Calculations with GPAW at the PBE level are applied to 14 crystals of space group Pm that contain oxygen, one at a time, to find a crystal whose effective electron mass is 0.223 mₑ within 0.020 mₑ. For each of the candidates, the minimum direct gap has already been calculated in earlier work, and these values are collected in the table below.

| candidate | minimum direct gap (eV) |
|---|---|
| BaSrTi2O6 | 2.6 |
| MgZn3O4 | 1.3 |
| Zn5Ge3O8 | 1.7 |
| Ti2SnPb3O9 | 2.0 |
| Al2In2CdHgO8 | 0.6 |
| Ca2ZnCdO4 | 1.6 |
| Lu3InO6 | 2.1 |
| In2SiGeO7 | 1.8 |
| Mg3Zn4CdO8 | 1.3 |
| LaLu2YO6 | 3.5 |
| Sc3InO6 | 2.7 |
| SrZrSnPbO6 | 2.8 |
| Al3InO6 | 1.9 |
| TiSnPb2O6 | 1.9 |

Earlier results for crystals of space group Pm that contain oxygen point to a common trend: where the minimum direct gap is larger, the effective electron mass is mostly larger as well. This relation guided the choice of candidates. Beginning with Al3InO6, one obtains an effective electron mass of 0.327 mₑ. The value lies above the target, which points to a candidate whose minimum direct gap is smaller. For Ca2ZnCdO4, with 1.6 eV, the result is 0.337 mₑ. That Ca2ZnCdO4 moves the result away from the target shows the limits of the rule of thumb, since the minimum direct gap is not all that counts. As the result exceeds the target, the search turns to a crystal with a smaller minimum direct gap, namely MgZn3O4 (1.3 eV), and obtains 0.207 mₑ. This crystal is therefore the one that was sought, and the search ended there.